The target is a density of 5.748 g/cm³ with a tolerance of 0.050 g/cm³, among 13 crystals that contain mercury. Calculations use Stillinger-Weber in LAMMPS, one candidate at a time. The mean atomic mass of each candidate is already known:

<table>
<tr><th>candidate</th><th>mean atomic mass (u)</th></tr>
<tr><td>CdHg3Te3Se (Cm)</td><td>147.0</td></tr>
<tr><td>Zn3Hg3TeSe2S3 (P31m)</td><td>98.3</td></tr>
<tr><td>Zn2CdHgTe2Se2 (Cmm2)</td><td>107.1</td></tr>
<tr><td>Cd3HgSe4 (Cm)</td><td>106.7</td></tr>
<tr><td>Cd4HgTe3Se2 (R3m)</td><td>119.1</td></tr>
<tr><td>Cd3Hg2SeS4 (I-4m2)</td><td>94.6</td></tr>
<tr><td>ZnCd2Hg3Te3Se3 (Cm)</td><td>126.0</td></tr>
<tr><td>Cd5HgS6 (P3m1)</td><td>79.6</td></tr>
<tr><td>Cd4HgSe2S3 (R3m)</td><td>90.4</td></tr>
<tr><td>Zn3HgSe2S2 (Pmm2)</td><td>77.3</td></tr>
<tr><td>Cd4Hg2TeSe5 (P3m1)</td><td>114.4</td></tr>
<tr><td>Cd3HgTe3S (Ima2)</td><td>119.1</td></tr>
<tr><td>HgCdTe2 (P3m1)</td><td>142.1</td></tr>
</table>

Among crystals that contain mercury, a higher mean atomic mass has mostly gone with a higher density in earlier results, and the search uses this.

HgCdTe2 is calculated first and gives 6.970 g/cm³. The result lies above the target. A crystal with a lower mean atomic mass comes next, Zn3Hg3TeSe2S3 (98.3 u), and gives 6.561 g/cm³. This is too high, so the next candidate has a lower mean atomic mass: Zn3HgSe2S2, at 77.3 u. It gives 5.678 g/cm³. A linear estimate from the last two results places the target near a mean atomic mass of 79.0 u. The closest candidate left is Cd5HgS6, at 79.6 u, which yields 5.311 g/cm³. The result for Cd5HgS6 moved away from the target, against the rule of thumb, so the mean atomic mass is not all that counts. The search continues. Since the value falls short of the target, we pick Cd3Hg2SeS4, with a higher mean atomic mass of 94.6 u. Its result is 6.150 g/cm³. By a linear estimate, the target corresponds to a mean atomic mass of about 87.4 u. The next candidate is Cd4HgSe2S3, nearest at 90.4 u, which gives 5.771 g/cm³. The result meets the target, so this crystal ends the search.